## Searching crystals that contain oxygen for a target band gap

The question here is which of 9 crystals that contain oxygen has a band gap of 1.76 eV, within 0.10 eV, with the band gap calculated for one candidate at a time at the PBE level in SIESTA 5.4.2. For each of the candidates, the formation energy has already been calculated in earlier work, and these values are collected in the table below.

```
candidate           formation energy (eV/atom)
W2MoO9 (P-3m1)                          -2.060
Ca2SO (P4/mmm)                          -2.413
BaYCuAgO5 (P4mm)                        -1.833
W2MoO9 (P4/mmm)                         -2.076
MgZnAl4O8 (F-43m)                       -2.820
MgSn2O3 (P3m1)                          -1.401
Sr2MnFeO6 (P4/mmm)                      -2.256
Sr2MnO3 (Immm)                          -2.486
ZnAl4CdO8 (F-43m)                       -2.533
```

The choice of candidates was guided by earlier results for crystals that contain oxygen, in which a higher formation energy is mostly accompanied by a smaller band gap.

The first calculation, for Sr2MnFeO6, returns 0.00 eV.

Too low a result leads next to MgZnAl4O8, whose formation energy of -2.820 eV/atom is lower, and the calculation gives 4.32 eV.

Joining the last two results by a straight line suggests a formation energy near -2.486 eV/atom. The nearest remaining candidate is Sr2MnO3, with -2.486 eV/atom, for which the result is 0.00 eV.

A straight line through the last two results puts the target at a formation energy of about -2.622 eV/atom. Of the remaining candidates, ZnAl4CdO8 comes nearest with -2.533 eV/atom, and it gives 3.15 eV.

After four runs, the search ends without a match. Both the accumulated results and the selection rule point to a formation energy between -2.533 eV/atom and -2.486 eV/atom for the sought crystal, but no remaining candidate lies in this range, and the nearest result, 3.15 eV, belongs to ZnAl4CdO8.